Finding the biaxial strain in the (100) plane at which SiO2 (Cmcm) reaches the wanted volume per atom

Goal: the biaxial strain in the (100) plane at which the volume per atom of SiO2 (Cmcm) reaches 18.48 Å³, within 0.02 Å³. Calculations with PBEsol in VASP answer this. Calculations can be run at -0.5, 0, +0.5 and +1 % and at no other settings.

Starting at 0 % gives 18.84 Å³. The value is too high, but a single run cannot tell which way to move. At +1 % we get 18.49 Å³. This is close enough to the target, and the search ends after two runs.